Linear thermal expansion coefficient at 300 K across crystals of space group P-62m: a search for a target value

We search among 10 crystals of space group P-62m for one with a linear thermal expansion coefficient at 300 K of 47.48 ×10⁻⁶/K within 1.00 ×10⁻⁶/K, computing one candidate at a time with PBEsol in VASP. The table below lists the bulk modulus of each candidate from earlier calculations.

```json
[
  {"candidate": "SrAs", "bulk modulus (GPa)": 44},
  {"candidate": "NaMg5", "bulk modulus (GPa)": 30},
  {"candidate": "Mg5Cd", "bulk modulus (GPa)": 42},
  {"candidate": "Na5Mg", "bulk modulus (GPa)": 11},
  {"candidate": "NaSrP", "bulk modulus (GPa)": 41},
  {"candidate": "SrP", "bulk modulus (GPa)": 49},
  {"candidate": "NaCaP", "bulk modulus (GPa)": 45},
  {"candidate": "NaLi5", "bulk modulus (GPa)": 12},
  {"candidate": "Ru2Si", "bulk modulus (GPa)": 272},
  {"candidate": "BaNaP", "bulk modulus (GPa)": 36}
]
```

Among crystals of space group P-62m, a higher bulk modulus has mostly gone together with a smaller linear thermal expansion coefficient at 300 K in earlier results, and the search makes use of this.

Candidate one is SrAs, which yields 13.06 ×10⁻⁶/K. Since the result is too low, we go to a lower bulk modulus: Na5Mg, at 11 GPa, gives 48.10 ×10⁻⁶/K. The value meets the target of 47.48 ×10⁻⁶/K within the tolerance, so this crystal is the one we want.